### Finding a crystal with a target minimum direct gap among crystals of three elements

Using VASP with HSE03, we calculate the minimum direct gap of 13 crystals of three elements one by one until one comes to 1.79 eV, within 0.30 eV. All crystals entered the calculations in structures previously relaxed with PBE. The table below lists the mean atomic mass of each candidate, which is already known:

| candidate | structure | mean atomic mass (u) |
|---|---|---|
| In3AsP2 | I-4m2 | 80 |
| HfGe3Sn4 | P3m1 | 109 |
| Ti2Si3C5 | P3m1 | 24 |
| Al5As3P2 | R3m | 42 |
| Ga4As3P | Cm | 67 |
| BeSnAs2 | R3m | 69 |
| HfSiO4 | P6_3mc | 45 |
| Ga5BAs6 | Cm | 67 |
| Rb2SnF6 | P-3m1 | 45 |
| Zn2As2O7 | C2/m | 36 |
| Rb2ZrF6 | P-3m1 | 42 |
| YInN2 | P4/nmm | 58 |
| LuInO3 | Pnma | 68 |

Among crystals of three elements, a higher mean atomic mass has mostly gone with a smaller minimum direct gap in earlier results, and the search uses this as a guide.

First, Rb2SnF6: the result is 7.14 eV.

Since the value is above the target, we turn to In3AsP2, with a higher mean atomic mass of 80 u. It returns 0.71 eV.

From the last two results, a linear estimate points to a mean atomic mass of roughly 74 u. Among those left, BeSnAs2 is closest with 69 u. It returns 0.51 eV.

With BeSnAs2, the result moved away from the target despite its mean atomic mass. The mean atomic mass is therefore not all that counts, and we continue. To raise the value, the next candidate has a lower mean atomic mass. This is YInN2 at 58 u, giving 1.64 eV.

With this, the crystal that was looked for is found.